The aim is to set the biaxial strain in the (10-10) plane so that ScInO3 (R3c) reaches a band gap of 4.37 eV, to within 0.01 eV. Calculations with HSEsol in the unnamed code are used for this. Before these calculations, each crystal structure had been relaxed with PBEsol. The available settings are -1, -0.5, 0, +0.5 and +1 %. No others can be run.

A first calculation at 0 % gives 4.34 eV.

That is too low. One run cannot show which way to go, so we try a second setting, at -1 %. It gives 4.39 eV.

Fit a straight line to the last two points. It meets the target at about -0.60 %. So the next run is at -0.5 %, the nearest setting, and gives 4.36 eV.

That lies within the tolerance. The search is complete after three runs.